### Tuning the band gap of BaZrCl2O2 (P4mm) by pressure

We looked for the pressure at which BaZrCl2O2 (P4mm) has a band gap of 2.19 eV, to within 0.02 eV, using PBEsol in VASP 6.6.1. The possible settings were 0, 4, 8 and 16 GPa, and runs were restricted to these.

We started at 0 GPa, which gave 1.80 eV. After the first run at the end of the range gave too low a value, the only settings left were on one side of it. We ran 8 GPa next. The result was 2.02 eV.

Drawing a straight line through the last two results put the target near 14.2 GPa. The closest setting we could use was 16 GPa. It gave 2.20 eV. This was close enough to 2.19 eV, which ended the search after three runs.